## Finding a crystal with a given electron affinity among films with (001) faces that contain oxygen

Which of 8 films with (001) faces that contain oxygen comes to an electron affinity of 2.2 eV, within 0.1 eV, is found by calculating the candidates one after another with HSE06 in VASP 6.6.1. These calculations start from structures that had already been relaxed, using PBEsol rather than the method applied here. Here is the band gap for each candidate, as found in earlier calculations.

```
candidate	crystal structure	film	band gap (eV)
Zn3W3Se4O8(001)	–	7 Å, Se at the surface	0.705
ZnWO4(001)	–	7 Å, O at the surface	3.448
AlGaSi2O7(001)	–	9 Å, Ga at the surface	5.768
AlPO4(001)	P2_1	4.5 Å	7.401
Ta2O5(001)	C2/c	10.7 Å	3.997
SiGeN2O(001)	P2_1	19.2 Å	4.282
Mg5Zn3Hg2O10(001)	–	11 Å, Hg at the surface	0.802
CaTiO3(001)	Pnma	5.3 Å	4.634
```

The choice of candidates is guided by what earlier results show for films with (001) faces that contain oxygen: a larger band gap usually comes with a smaller electron affinity.

Starting with Ta2O5(001), we find an electron affinity of 4.9 eV.

This is too high, so the next candidate should have a larger band gap: AlPO4(001), with 7.401 eV. It gives 2.2 eV.

The search stops at AlPO4(001), whose result of 2.2 eV meets the target, after two runs.